One at a time, candidates from 12 crystals of four elements are calculated with PBE in VASP, until one shows a formation energy of -0.8293 eV/atom within 0.0800 eV/atom.

For each candidate, the mean atomic mass is already known:

```
candidate      structure  mean atomic mass (u)
Dy6AlIn6Fe16       Fm-3m                 89.12
Mg3Zn2CdTe6         P3m1                 90.14
LiNd2AgBi4         P-4m2                154.90
Zr2HfSiO8           Cmmm                 43.08
CaMg2HgO4            R3m                 44.16
ZrHfCr4N6           P3m1                 46.81
CrCd2NiPt2           R3m                120.94
Mg2ZnCdSe4         P-42m                 67.79
NiSnP2O8            C2/m                 30.61
GaBSbP        I2_12_12_1                 58.32
Y3Sc2AlN6           P2/m                 38.97
MnFe3Co2Pd2         P4mm                 69.15
```

In earlier results for crystals of four elements, mean atomic mass and formation energy have mostly risen together, a higher mean atomic mass going with a higher formation energy. This helps decide which candidate to try. First, GaBSbP is calculated. Its formation energy is 0.0661 eV/atom. To bring the value down, a crystal with a lower mean atomic mass is chosen: NiSnP2O8, at 30.61 u. It gives -1.8068 eV/atom. A straight line through the last two results puts the target at a mean atomic mass of about 45.07 u. Among the crystals left, CaMg2HgO4 comes nearest, at 44.16 u, and gives -2.0465 eV/atom. This step, to CaMg2HgO4, went against the rule of thumb and away from the target. The mean atomic mass is therefore not everything, and the search continues. To bring the value up, a crystal with a higher mean atomic mass is chosen: ZrHfCr4N6, at 46.81 u. It gives -0.8302 eV/atom. This is the crystal the search was looking for, found after four runs.